### Finding the biaxial strain in the (110) plane that sets the mean nearest-neighbour distance of SrVO3 (cubic perovskite)

The question is at which biaxial strain in the (110) plane the mean nearest-neighbour distance of SrVO3 (cubic perovskite) reaches 2.082 Å, within 0.001 Å. Calculations with PBE in GPAW 26.7.0 answer it. Runs are available only at -1.5, -1, -0.5 and 0 %.

Starting at -1.5 %, the calculation gives 2.075 Å. So far the result is too low. Because stretching a crystal usually moves its atoms apart, the search moved to -1 %. That run gave 2.082 Å. This value lies close enough to the target of 2.082 Å. The search is complete.